### Searching among crystals that contain tin for a crystal with a chosen minimum direct gap

This search looks among 14 crystals that contain tin for a minimum direct gap of 1.72 eV within 0.06 eV. Each candidate is calculated in turn with PBE+D3(BJ) in GPAW. All structures come from an earlier relaxation with PBEsol. The mean atomic mass is already known for each candidate and is listed below.

```
candidate           mean atomic mass (u)
ZnSnO3 (C2/m)                      46.42
CdHgSnS4 (I-4)                     79.99
CdHgSnSe4 (I-4)                   106.80
Si2SnC3 (I-4m2)                    35.15
Sn3N4 (P6_3/m)                     58.88
Li2CdSnSe4 (I-42m)                 70.11
SiGeSn2O8 (I-4)                    38.84
Al2GeSnO6 (R3)                     34.13
SnC (wurtzite)                     65.36
GeSnSe4 (I-4)                      84.54
ZnSnO3 (Pca2_1)                    46.42
Si3SnO8 (Fmm2)                     27.58
Na2SnPbI6 (P4/mmm)                113.33
SrSn2O3 (P2_1/m)                   62.17
```

Guiding the choice is a rule from earlier results for crystals that contain tin: as mean atomic mass rises, minimum direct gap mostly falls. The search begins with Sn3N4, which gives 0.16 eV. Too low. Next is Al2GeSnO6, whose mean atomic mass of 34.13 u is lower, with a result of 1.93 eV. Joining the last two results by a straight line gives a mean atomic mass of about 37.07 u. SiGeSn2O8, with 38.84 u, is nearest among those left and yields 1.50 eV. Since the result is too low, Si2SnC3 is chosen next for its lower mean atomic mass of 35.15 u, and it gives 1.72 eV. This crystal is the one that was looked for, and the search ends here.